Finding the right electron affinity among films with (001) faces

Which of these 10 films with (001) faces has an electron affinity of 4.131 eV, give or take 0.100 eV? We work through them one by one with PBEsol runs in Quantum ESPRESSO. From earlier calculations we already know the band gap for every candidate. Here they are:

| candidate | crystal structure | film | band gap (eV) |
|---|---|---|---|
| RuTe2(001) | Pa-3 | 12.8 Å | 0.227 |
| BeO(001) | P4_2/mnm | 13.4 Å | 5.525 |
| LaScO3(001) | Pnma | 8.5 Å | 3.578 |
| Zr2Hf3O10(001) | – | 8 Å, Zr at the surface | 3.058 |
| Si(001) | C2/m | 17.3 Å, H-capped | 0.670 |
| Cs2Te(001) | Pnma | 22.8 Å | 1.764 |
| Sr2NF(001) | – | 13 Å, F at the surface | 1.001 |
| LiGaO2(001) | I4_1/amd | 4.3 Å | 0.906 |
| ZnSi2SnO6(001) | C2/c | 7.7 Å | 2.850 |
| CaTe(001) | rock salt | 18.9 Å | 1.450 |

Earlier results for films with (001) faces show that those with a larger band gap mostly have a smaller electron affinity, which helps pick the next candidate.

The first run is BeO(001), giving 1.521 eV.

Below target. Next is ZnSi2SnO6(001), with a smaller band gap (2.850 eV). Result: 3.519 eV.

Drawing a straight line through the two latest points suggests a band gap near 2.031 eV. So next is Cs2Te(001) (1.764 eV): 1.368 eV.

The result for Cs2Te(001) goes against the guide, so there is more at play than band gap. We keep going. Because the value is below the target, RuTe2(001) is tried next, since its band gap of 0.227 eV is smaller. It returns 4.655 eV.

The linear estimate points to a band gap of about 0.472 eV. Closest among the rest is Si(001), with 0.670 eV. Result: 4.164 eV.

This one fits 4.131 eV within the tolerance, so the search ends here after five runs.